This section searches for the biaxial strain in the (0001) plane that gives Mg4TeSe3 (R3m) a volume per atom of 27.39 Å³, with a tolerance of 0.07 Å³. All runs use LDA, as implemented in CP2K. The available settings are limited to -3, -2, -1 and 0 %.

The first run, at 0 %, gives 27.59 Å³. Given that stretching a crystal usually gives it more volume and that the present value is too high, the next run uses −2 %. Its result is 26.92 Å³. A linear estimate from the last two runs places the target near −0.6 %. The closest setting that can be run is −1 %, and it gives 27.25 Å³. Between the adjacent settings −1 % and 0 % the result crosses 27.39 Å³, but neither run is within the tolerance. Of the two, −1 % comes closest with 27.25 Å³. Interpolating linearly, the target would be reached near −0.6 %.